We search 11 crystals that contain gallium for a crystal whose formation energy is -2.026 eV/atom to within 0.050 eV/atom. Each candidate is calculated separately with PBE, using the unnamed code.

The following table lists the candidates together with their known mean atomic mass.

```
candidate              mean atomic mass (u)
Mn2GaTlCo4 (R-3m)                     77.46
GaHg2PtPb2 (R-3m)                    180.06
GaInAg9Bi (P3m1)                     113.70
GaInCuAgO4 (P3m1)                     52.49
Ga3Fe3Co4Ni2 (P-3m1)                  60.82
GaAuGeTe3Se (P1)                     114.44
GaIn2Sb2P (Cm)                        95.64
LiGaAsCl (I2_12_12_1)                 46.76
Al2GaIn3N6 (C2/m)                     46.02
ScZn2Ga3O8 (R-3m)                     36.63
Ga4Au (Ccce)                          95.17
```

Among crystals that contain gallium, a higher mean atomic mass has mostly gone with a higher formation energy in earlier results. This guides which candidate to try next.

The search begins with Ga3Fe3Co4Ni2, for which the formation energy is -0.210 eV/atom.

The value is too high. ScZn2Ga3O8, whose mean atomic mass is lower at 36.63 u, comes next and gives -2.017 eV/atom.

The result is within the tolerance, so this is the crystal we were looking for.